## Searching crystals that contain aluminium for a wanted effective hole mass

The search runs over 11 crystals that contain aluminium. The target effective hole mass is 0.836 mₑ, within 0.040 mₑ. One candidate at a time gets a PBEsol calculation in GPAW 26.7.0.

Here is the minimum direct gap of each candidate. We know these from earlier calculations.

| candidate | minimum direct gap (eV) |
|---|---|
| ScAlAs2 (P-4m2) | 1.2 |
| ScAl2InO6 (R3) | 3.5 |
| Ga3AlAs4 (Pmm2) | 0.7 |
| Al5InSb4As2 (P3m1) | 0.3 |
| AlGa3Ag4Te8 (C2) | 0.4 |
| AlBP2 (P-4m2) | 0.6 |
| AlIn2AsP2 (I-4m2) | 0.9 |
| AlGa5As6 (P3m1) | 0.5 |
| Al3Ga2Sb5 (Imm2) | 0.8 |
| ScAl2BiO6 (I-42m) | 2.6 |
| AlGa4As5 (Cm) | 0.7 |

We can lean on earlier results for crystals that contain aluminium. In those, the effective hole mass is mostly larger where the minimum direct gap is larger. So we pick candidates with that in mind.

The search begins with Al3Ga2Sb5. Its effective hole mass is 0.117 mₑ. Too low. We move to ScAl2BiO6, whose minimum direct gap is larger at 2.6 eV. That gives 0.979 mₑ. That is too high. So we want a crystal whose minimum direct gap is smaller. We take ScAlAs2, with a minimum direct gap of 1.2 eV. It gives 0.851 mₑ. That result falls inside the tolerance. The search ends here with this crystal, after three runs.